Screening of crystals with the Heusler structure for a prescribed minimum optical phonon frequency

From 11 crystals with the Heusler structure, a crystal with a minimum optical phonon frequency of 95.62 cm⁻¹, within 3.00 cm⁻¹, is to be found. Candidates are calculated singly with SevenNet-l3i5 in SevenNet.

The volume per atom of each candidate is known from earlier calculations and is listed below.

| candidate | volume per atom (Å³) |
|---|---|
| FeRu2Pb | 15.51 |
| LiGa2Pt | 14.74 |
| Cu2AuSn | 16.19 |
| Ni2AuSn | 14.86 |
| Co2PdGe | 12.76 |
| CdAg2Ge | 19.49 |
| ZrAlCd2 | 20.53 |
| VMn2Al | 12.28 |
| NbAgRu2 | 16.03 |
| Li2InCd | 18.82 |
| CoCu2Ru | 12.56 |

For crystals with the Heusler structure, earlier calculations indicate that the minimum optical phonon frequency is mostly lower where the volume per atom is larger. Candidates are selected with this in mind.

The search starts with Cu2AuSn, for which 70.25 cm⁻¹ is obtained. Too low. A smaller volume per atom is chosen next, that of LiGa2Pt (14.74 Å³), which yields 105.75 cm⁻¹. A straight line through the last two results puts the target at a volume per atom of about 15.15 Å³. Ni2AuSn comes nearest among those left (14.86 Å³) and gives 102.01 cm⁻¹. Since the value is too high, FeRu2Pb is calculated next for its larger volume per atom of 15.51 Å³. The result is 96.28 cm⁻¹. The crystal sought is thus identified after four runs.